### Finding the thickness of a film with (10-10) faces that gives NiPdBi2 (P-3m1) the wanted work function

We're searching for the thickness of a film with (10-10) faces that gives NiPdBi2 (P-3m1) a work function of 4.28 eV, plus or minus 0.02 eV, by running PBE in GPAW 26.7.0 at several settings. The set of possible runs is limited to 3.7, 7.4, 11 and 14.7 Å.

Our first setting is 14.7 Å, and it gives 4.16 eV. So the opening run was at the edge of the range, and it gave too low a value. There is no room to go further out, which means every remaining candidate is on one side. We take 11 Å next and get 4.19 eV. We moved in the right direction but fell short, so the next run is further on, at 3.7 Å, giving 4.58 eV. We've bracketed the target between 3.7 Å and 11 Å. So we go to 7.4 Å, between the two, and get 4.29 eV. So the answer is 7.4 Å, where the result is 4.29 eV. It took four runs to get there.